Sought: the strain along [010] under uniaxial stress at which the volume per atom of GaInAsP (Cm) reaches 24.10 Å³, within 0.01 Å³. This is answered by calculations with PET-OMAD-S in UPET 0.3.1. Only the settings -0.75, 0, +0.75 and +1.5 % can be used for runs.

The search begins at 0 %, which gives 23.94 Å³.

The value so far is too low. Since stretching a crystal usually gives it more volume, +0.75 % was run next. It gave 24.02 Å³.

The last two runs, joined by a straight line, point to about +1.50 %. At +1.5 %, the nearest available, 24.10 Å³ is obtained.

This is close enough to the target. The search was completed in three runs.